At which pressure does the mean nearest-neighbour distance of Y2TeSe2 (I-4m2) reach 2.727 Å, within 0.004 Å? We answer this with PBEsol calculations in GPAW. We can run the calculation at 0, 2, 4 and 6 GPa, but not at any other setting.

Starting from 0 GPa, the calculation returns 2.782 Å. The value so far is too high. Since pressure usually brings the atoms closer together, the next run moves to 4 GPa. It gives 2.726 Å. At 4 GPa the result, 2.726 Å, is close enough to 2.727 Å. That ends the search after two runs. The runs suggest that exactly 2.727 Å corresponds to about 3.93 GPa.